To determine which of 9 crystals of two elements has a mean nearest-neighbour distance of 2.8446 Å (tolerance 0.0400 Å), successive TM calculations were performed in VASP 6.6.1, one candidate at a time.

The candidates and their known mean atomic masses are listed in the table below.

```
candidate,structure,mean atomic mass (u)
Cu3Rh,Cmmm,73
Pd3Ru,Cu3Au type,105
SiC,wurtzite,20
Cr2Al,I4/mmm,44
Ca3Sb2,P-3m1,73
SiC,zinc blende,20
TiCu,P4/nmm,56
TeSe3,R-3c,91
V2In,I4/mmm,72
```

Among crystals of two elements, earlier results show that a higher mean atomic mass generally goes with a larger mean nearest-neighbour distance. This trend guided the choice of candidates.

For the first candidate, SiC (wurtzite), the calculation gave 1.8782 Å. With the result below the target, the search moved to TeSe3, whose mean atomic mass is higher at 91 u, and obtained 2.8197 Å. As the value lies within the tolerance, this is the crystal sought, found after two runs.